My goal was a band gap of 1.39 eV for BaSr2Sn3O9 (P4/mmm), within 0.03 eV, by adjusting the biaxial strain in the (001) plane. I did the calculations in VASP at the PBEsol level. I can't choose the setting freely. The runs can be done at -1.6, -0.8, 0, +0.8 and +1.6 % and at no other values.

At 0 %, the first result was 1.10 eV. The value was below the target. Since a single run doesn't show the direction, I made a second one at +0.8 %, which gave 0.97 eV. A straight line through the last two runs reaches the target at about -1.78 %. The nearest setting I could use was -1.6 %, and it gave 1.38 eV. That falls within the tolerance, so I did not need further runs. It took three runs in all.